Crystals of space group P-62m: looking for a chosen elastic constant C12

The question now is which of 12 crystals of space group P-62m has an elastic constant C12 of 156.3 GPa, to within 5.0 GPa. I calculate the elastic constant C12 with PET-OMat-S in UPET, one candidate at a time. I start from the mean nearest-neighbour distance of the candidates, which is known from earlier calculations:

```
candidate,mean nearest-neighbour distance (Å)
Ti3Ni3SiGe2,2.4627
NbRuB,2.3675
Fe6SiGe2,2.3774
TiMoGe,2.6082
Ba2NaLiSb2,3.2932
Nb3Co3SiGe2,2.4670
GaAu6Si2,2.7745
Lu3Sc5S,2.9623
ThCoSn,2.8490
Cs5AgSe3,3.2032
Ti3P2S3,2.4430
NbMoSi,2.5760
```

For crystals of space group P-62m, I know from earlier results that the elastic constant C12 mostly falls as the mean nearest-neighbour distance rises. Where I need a lower elastic constant C12, I pick a candidate whose mean nearest-neighbour distance is larger.

To begin, I calculate NbMoSi and obtain an elastic constant C12 of 136.8 GPa. Too low, then. I move to Ti3P2S3, whose mean nearest-neighbour distance is smaller at 2.4430 Å, and get 107.8 GPa. The result for Ti3P2S3 moved away from the target, against the rule of thumb, so the mean nearest-neighbour distance is not all that matters. I carry on with the search. Since the value lies below the target, I choose a crystal with a smaller mean nearest-neighbour distance. This is NbRuB (2.3675 Å), which gives 153.9 GPa. That meets the target 156.3 GPa within the tolerance, so the search ends with this crystal.